## Finding a target formation energy among crystals that contain gallium

The question here was which of the 16 crystals that contain gallium reaches a formation energy of -0.453 eV/atom to within 0.050 eV/atom. I used PBEsol in VASP 6.6.1 and calculated the candidates one after the other. Since the mean atomic mass was already available for all candidates, I collected it in this table.

| candidate | structure | mean atomic mass (u) |
|---|---|---|
| GaB2P3 | I-4m2 | 31 |
| GaBiO3 | R-3c | 65 |
| GaBSbAs | Pmm2 | 69 |
| GaIn2As2N | Cm | 77 |
| Al2GaBi2P | Imm2 | 95 |
| Ba4AlGa3Si4H4 | P3m1 | 56 |
| AlGa6Sb7 | Imm2 | 93 |
| ScGaIn2N4 | Cm | 50 |
| Sc3AlGaBN6 | Cm | 27 |
| Nb3Cr3Ga2 | R32 | 72 |
| GaIn2SbAs4 | I-4 | 90 |
| GaFe3N | Pm-3m | 50 |
| Ga4InSbP4 | R3m | 64 |
| GaSbAsN | I2_12_12_1 | 70 |
| Mg4GaBi | R-3m | 63 |
| Al6GaBN8 | F-43m | 22 |

Since earlier results for crystals that contain gallium show that a higher mean atomic mass mostly means a higher formation energy, I used the mean atomic mass to decide where to look next.

1. I started with GaIn2SbAs4, which gave -0.001 eV/atom.
2. To bring the result down, I went to GaSbAsN, which has a lower mean atomic mass (70 u). Its result was 0.122 eV/atom.
3. The result of GaSbAsN went against the trend I had assumed, which means the mean atomic mass does not explain everything. I continued with the remaining candidates. Since the result was above the target, I moved to a lower mean atomic mass and tried ScGaIn2N4 (50 u), which gave -0.437 eV/atom.

That meets the target of -0.453 eV/atom within the tolerance, so this is the crystal I wanted, found after three runs.